Search among crystals of the WC type by maximum zone-centre phonon frequency without LO shift

Calculations with PBEsol in Quantum ESPRESSO 7.5 are made, candidate by candidate, to find which of 11 crystals of the WC type reaches a maximum zone-centre phonon frequency without LO shift of 380 cm⁻¹ within 20 cm⁻¹. The bulk modulus of each candidate is known from earlier calculations and is listed below.

```
candidate,bulk modulus (GPa)
NbP,199.5
TiSe,129.9
VSe,152.6
IrRu,371.1
WC,411.7
TaC,311.3
ZrTe,106.7
MoC,374.0
TaN,365.4
HfSe,141.8
ZrSe,131.7
```

For crystals of the WC type, earlier results indicate that the maximum zone-centre phonon frequency without LO shift is mostly higher where the bulk modulus is higher. Candidates are chosen accordingly.

Calculation of the first candidate, TiSe, yields 294 cm⁻¹.

As the last value lies below the target, NbP, with a higher bulk modulus of 199.5 GPa, follows. It yields 369 cm⁻¹.

The target of 380 cm⁻¹ is met, so this is the crystal that was looked for.